### Search over pressure for a target elastic constant C44 of MgSiO3 (R-3)

Target: an elastic constant C44 of 127 GPa for MgSiO3 (R-3), within 1 GPa. Parameter: pressure. Method: PET-OMAD-S in UPET 0.3.1. Only the settings 0, 3, 6, 9 and 12 GPa can be run.

Run 1 at 0 GPa gives 103 GPa.

The first run used a setting at one end of the range, and its result was too low. Only settings on one side of it remain, so 3 GPa is run next. It gives 110 GPa.

A straight line through the last two points meets the target at about 10.3 GPa, so the next run is at 9 GPa, the nearest available setting. It gives 122 GPa.

A linear estimate from the last two points puts the target near 11.5 GPa. The run at 12 GPa, the closest available setting, gives 127 GPa.

The deviation from the target is within the tolerance, which ends the search.

The following table lists all runs in chronological order.

| pressure (GPa) | C44 (GPa) |
|---|---|
| 0 | 103 |
| 3 | 110 |
| 9 | 122 |
| 12 | 127 |